The aim of this search is to find which of 11 crystals of space group Pmm2 has a transverse speed of sound of 2.985 km/s, within 0.090 km/s. The transverse speed of sound is calculated with PET-OMat-S in UPET 0.3.1 for one candidate at a time.

Earlier calculations give the volume per atom for each candidate, as shown in the following table.

```
candidate,volume per atom (Å³)
GaInAsN,19.5
Mn2FeNi4Pt,12.0
VWN2,9.5
TiTaCN,10.8
TaVCN,10.1
Mn2Ni3Pd2Pt,13.2
CaMgAsI,37.4
MnFeNi5Ir,11.7
TaVN2,9.8
GaIn3Sb2As2,31.4
Nb3AlAgMo3,16.8
```

For crystals of space group Pmm2, it is known from earlier results that the volume per atom and the transverse speed of sound mostly move in opposite directions: those with a larger volume per atom tend to have a lower transverse speed of sound. This served as a guide in choosing. Starting with GaIn3Sb2As2, the calculated transverse speed of sound is 2.035 km/s. Since the result lies below the target, the next candidate should have a smaller volume per atom. This is GaInAsN, with 19.5 Å³, and its calculation gives 2.179 km/s. With the result too low, MnFeNi5Ir is chosen next for its smaller volume per atom of 11.7 Å³. It gives 2.998 km/s. This value meets the target within the tolerance, so this crystal is the one being looked for.